The maximum zone-centre phonon frequency without LO shift of K3NaCr2O8 (P-3m1) is to be brought to 990 cm⁻¹, within 2 cm⁻¹, by adjusting the pressure. All runs use PBE in VASP 6.6.1. Calculations are available only at the following settings: 0, 1.5, 3 and 6 GPa.

The first run, at 0 GPa, gives 959 cm⁻¹. An extreme setting was used for the first run, and the resulting value fell short of the target. The remaining settings all lie on one side of it. Of these, 3 GPa came next and gave 977 cm⁻¹. The straight line through the previous two results meets the target at about 5.2 GPa. Taking the nearest available setting, 6 GPa, the value obtained is 991 cm⁻¹. The target is thereby reached within the tolerance, which ends the search after a total of three runs.